This section shows how the strain along [001] under uniaxial stress needed for a transverse strain of −0.36 % in HfTiV2N4 (Pmm2) can be found by calculation. We accept a deviation of 0.04 % and use PBEsol in VASP 6.6.1. The available settings are limited to -1.6, -0.8, +0.8 and +1.6 %, and the answer must be sought among these.

At −0.8 %, the calculated value is 0.22 %. The current value is too high. From physics we expect the following: a crystal that is stretched in one direction usually shrinks across it. Following this, we continue with +1.6 % and obtain −0.39 %. This lies within the tolerance, and we stop the search at this point. Interpolating between the calculated points, we expect exactly −0.36 % at about +1.482 %.